To find which of 14 crystals that contain iodine came to a minimum direct gap of 3.88 eV, within 0.10 eV, candidates were calculated singly in VASP with PBE. The formation energy of each candidate, known from earlier calculations, was as follows.

```
candidate                  formation energy (eV/atom)
Cs2SnI3Br3 (Fmm2)                              -1.197
Tl2Cd2I3Cl3 (P-4m2)                            -0.832
Li4H3IO3 (P2_1/m)                              -1.557
CsBaI2Cl (P4/mmm)                              -1.944
SrIBr (P4/nmm)                                 -1.989
CsPbIBr2 (P4/mmm)                              -1.304
CsPbI3 (cubic perovskite)                      -1.128
BaLi2I4 (P-42m)                                -1.495
RbPb2IO6 (Fm-3m)                               -0.744
CuAg2TeS3I (Cm)                                -0.104
LiPbI3 (cubic perovskite)                      -0.657
CsSnI2Cl (P4/mmm)                              -1.193
Cs2LiLaI6 (Fm-3m)                              -1.615
TlI (CsCl type)                                -0.724
```

For crystals that contain iodine, earlier results indicated that the minimum direct gap was mostly smaller where the formation energy was higher. This rule guided the search.

First, TlI was taken, giving a minimum direct gap of 2.10 eV. Too low. The search moved to a lower formation energy and chose BaLi2I4, at -1.495 eV/atom, which gave 3.82 eV. The search ended here, since this was the crystal that had been sought.